## Search for a given surface energy among films with (11-20) faces

Among 11 films with (11-20) faces, one is sought whose surface energy equals 1.089 J/m², to within 0.090 J/m². Candidates are calculated one after another with PET-OMAD-S, using UPET.

Previous calculations have established the mean nearest-neighbour distance of each candidate, and these values are summarized in the table.

<table>
<tr><th>candidate</th><th>crystal structure</th><th>film</th><th>mean nearest-neighbour distance (Å)</th></tr>
<tr><td>InAg2Au(11-20)</td><td>P3m1</td><td>6.0 Å</td><td>2.725</td></tr>
<tr><td>HfCdAu2Sn2(11-20)</td><td>R3m</td><td>6.9 Å</td><td>2.755</td></tr>
<tr><td>GaCdSbSe(11-20)</td><td>R3m</td><td>10.8 Å</td><td>2.531</td></tr>
<tr><td>ZnSiN2(11-20)</td><td>R3m</td><td>6.1 Å</td><td>1.749</td></tr>
<tr><td>MoP(11-20)</td><td>WC type</td><td>14.6 Å</td><td>2.415</td></tr>
<tr><td>Mg2SeS(11-20)</td><td>P3m1</td><td>6.2 Å</td><td>2.426</td></tr>
<tr><td>NaBiF4(11-20)</td><td>R-3m</td><td>4.0 Å</td><td>2.197</td></tr>
<tr><td>NbMo2CN2(11-20)</td><td>P3m1</td><td>7.3 Å</td><td>2.080</td></tr>
<tr><td>Si5C(11-20)</td><td>P3m1</td><td>7.2 Å</td><td>2.107</td></tr>
<tr><td>Ba2TlPCl2(11-20)</td><td>P-6m2</td><td>6.7 Å</td><td>2.970</td></tr>
<tr><td>YInN2(11-20)</td><td>R-3m</td><td>3.4 Å</td><td>2.134</td></tr>
</table>

The choice of candidates rests on earlier findings for films with (11-20) faces, according to which their mean nearest-neighbour distances and surface energies mostly vary in opposite directions.

Starting with InAg2Au(11-20), the calculated surface energy amounts to 0.751 J/m². This result is too low, so a crystal with a smaller mean nearest-neighbour distance is taken next: GaCdSbSe(11-20), whose mean nearest-neighbour distance is 2.531 Å. It gives 0.402 J/m². The calculation for GaCdSbSe(11-20) departs from the target rather than approaching it. This indicates that other factors besides the mean nearest-neighbour distance play a part. The search goes on. Since the value falls short of the target, the search turns to a crystal with a smaller mean nearest-neighbour distance, namely NaBiF4(11-20) (2.197 Å). The result is 0.251 J/m². The result for NaBiF4(11-20) moved away from the target, contrary to the rule of thumb, which shows that the mean nearest-neighbour distance does not determine the outcome alone. The search continues nonetheless. As the result is too low, ZnSiN2(11-20) is chosen next, its mean nearest-neighbour distance of 1.749 Å being smaller. It produces 1.227 J/m². This result is too high, so a crystal with a larger mean nearest-neighbour distance is taken next: Si5C(11-20), whose mean nearest-neighbour distance is 2.107 Å. It gives 1.041 J/m². The result matches the target of 1.089 J/m², so this crystal is the one sought, found after five runs.